# Matching a set band gap within crystals that contain sodium

Which of these 11 crystals that contain sodium has a band gap of 3.40 eV, within 0.10 eV? We find out by calculating one candidate after another with HSE06@PBE in GPAW. The crystal structures were relaxed beforehand with PBE, a different method from the one used here.

Known beforehand, the mean atomic mass of the candidates:

| candidate | structure | mean atomic mass (u) |
|---|---|---|
| KNaTe | Pnma | 63 |
| Na3LiBr4 | P-43m | 49 |
| NaReS4 | I4_1/amd | 56 |
| NaI | zinc blende | 75 |
| Na2HgO2 | I4/mmm | 56 |
| NaYS2 | R-3m | 44 |
| NaGe2N3 | Cmc2_1 | 35 |
| Na2PtO3 | Fddd | 48 |
| KNaLa2Sn4O12 | Pmm2 | 50 |
| NaLi2C3N3O3 | Cm | 14 |
| NaLiAl2O4 | Pc | 18 |

For crystals that contain sodium, earlier results point one way: a higher mean atomic mass mostly comes with a smaller band gap. The choice of candidate follows this. We start with KNaLa2Sn4O12, which gives 2.82 eV. Too low. So next a crystal with a lower mean atomic mass: NaYS2, whose mean atomic mass is 44 u. It gives 3.42 eV. That settles it. This crystal is the one looked for.